Here is how I searched 13 crystals with the fluorite structure for a band gap of 1.9 eV, within 0.2 eV. The runs used LDA in VASP 6.6.1, one candidate at a time. Below is what earlier calculations give for the formation energy of each candidate.

```
candidate  formation energy (eV/atom)
NiMo2                            0.68
ZrO2                            -3.87
BaCl2                           -2.81
CuSn2                            0.00
RuSi2                           -0.29
ThO2                            -4.34
RhSn2                           -0.46
WSi2                             0.48
CaCl2                           -2.61
SiO2                            -2.09
PtW2                             0.91
SrCl2                           -2.73
SrF2                            -4.21
```

Earlier results for crystals with the fluorite structure show that those with a higher formation energy mostly have a smaller band gap. I used that to pick the next candidate. The first candidate was BaCl2. Its band gap came out at 5.3 eV. The value was too high, so the next candidate needed a higher formation energy. RhSn2 has -0.46 eV/atom. Its result was 0.0 eV. The value was too low, so the next candidate needed a lower formation energy. SiO2 has -2.09 eV/atom. Its result was 1.8 eV. That matches 1.9 eV within the tolerance. This is the one. It took three runs.